The study seeks the strain along [100] under uniaxial stress at which Nb6C5 (C2/m) has a transverse strain of −0.510 %, within 0.060 %. We run PBE in VASP to find it. Runs are available at -2.4, -1.2, +1.2 and +2.4 % and at no other setting.

The search begins at −2.4 %, which gives 0.590 %. It is known that a crystal that is stretched in one direction usually shrinks across it. As the present result is too high, the search continues with +1.2 % and finds −0.271 %. The linear estimate from the last two runs points to about +2.2 %, so we run at +2.4 %, the closest available setting. It yields −0.526 %. The value is close enough to the target, so the search concludes after three runs.